Finding the strain along [111] under uniaxial stress that gives CdTe (zinc blende) a chosen volume per atom

Question: at which strain along [111] under uniaxial stress does the volume per atom of CdTe (zinc blende) reach 34.24 Å³, within 0.02 Å³? Calculations with bond-order in LAMMPS 22 Jul 2025 answer it. The accessible settings are limited to -1, -0.5, 0, +0.5 and +1 %.

First run: 0 %, giving 34.09 Å³.
+1 % is chosen next, because the value is too low and stretching a crystal usually gives it more volume. It gives 34.24 Å³.
This lies within the tolerance of the target, so no further run is needed. Total: two runs.